Pressure and the density of CoRuSi4 (R-3m)

The aim is to find the pressure for which CoRuSi4 (R-3m) has a density of 5.473 g/cm³, to within 0.020 g/cm³. Calculations with PET-OMat-S, carried out in UPET 0.3.1, serve this purpose. The set of permitted settings comprises 0, 3, 6 and 12 GPa and nothing beyond these.

At 0 GPa, the first run produces a value of 5.366 g/cm³.

The result so far is too low. The relation that pressure raises the density determines the side on which the search continues, and the calculation at 3 GPa yields 5.464 g/cm³. This agrees with the target within the tolerance, so no further calculation is required.